Here's a search for the share of Ru replaced by Os at which Ru4GeSn3 (R3) has a formation energy of 0.1913 eV/atom (tolerance 0.0200 eV/atom). All runs are MACE-MPA-0, done in MACE. Keep in mind that runs are only possible at 0, 25, 50, 75 and 100 %, so the answer has to be one of those settings.

Starting at 0 %, the result is −0.1278 eV/atom. That first value was too low, and because it came from the setting at the edge of the range, there's just one direction left to try. 50 % came next and gave 0.0822 eV/atom. Drawing a straight line through the last two results puts the target at roughly 76 %. The closest available setting, 75 %, gives 0.1946 eV/atom. This one is inside the tolerance, which ends the search.